Our task is to find the biaxial strain in the (001) plane at which CaF2 (fluorite) has a band gap of 6.92 eV, within 0.02 eV. Calculations with PBEsol, run in Elk, will answer it. Only the settings -1, 0, +1 and +2 % are open to calculation, and no values in between can be tried.

At 0 %, the starting point, the result is 7.22 eV.

The value is too high, but from one run we cannot tell the direction. So we try +1 %, which gives 7.07 eV.

A linear estimate from the last two runs puts the target near +2.0 %. The nearest setting we can use is +2 %, and it gives 6.91 eV.

This result lies within the tolerance, which completes the search.